At which pressure does the band gap of Ga2InAsP2 (P3m1) reach 1.03 eV, within 0.02 eV? I answer this with G0W0@PBE calculations in ABINIT. All calculations start from structures relaxed with r2SCAN. Runs are available at 0, 2, 4 and 6 GPa and at no other settings.

Starting at 0 GPa, I get 0.64 eV. My first run used the setting at one end of the range, and its result came out too low. That leaves only settings on one side, so I ran 4 GPa next, which gives 0.91 eV. From a straight line through the last two points, the target lies at roughly 5.8 GPa. I use 6 GPa and get 1.04 eV. This meets the target within the tolerance, which ends the search after three runs.